Candidates are 9 crystals that contain selenium. Want minimum direct gap at 2.57 eV, within 0.08 eV. r2SCAN in VASP, one at a time. Geometry came from an earlier relaxation with PBEsol, not with the method used here.

Table of candidates with their known mean atomic mass:

| candidate | structure | mean atomic mass (u) |
|---|---|---|
| Zn2HgSe2S | I-4m2 | 87 |
| Pb7Te6Se | C2/m | 164 |
| Mg3Hg2SeS4 | R3m | 68 |
| LuSeF | R-3m | 91 |
| CdPbSe2 | P3m1 | 119 |
| Mg3SeS2 | Immm | 36 |
| Sc2SeO2 | I4/mmm | 40 |
| Mg3Se2S | I-4m2 | 44 |
| Mg3Cd3SeS5 | P3m1 | 54 |

For crystals that contain selenium, a higher mean atomic mass mostly goes with a smaller minimum direct gap. That is from earlier results. We use it to pick the next candidate. Started with Mg3Hg2SeS4. Got 0.59 eV. This is below the target, so a crystal with a lower mean atomic mass is next: Mg3SeS2, with 36 u. It gives 2.96 eV. Linear estimate for mean atomic mass: 41 u. Sc2SeO2 is closest among those left, with 40 u. Value 2.55 eV. The crystal we looked for is found. The search ends.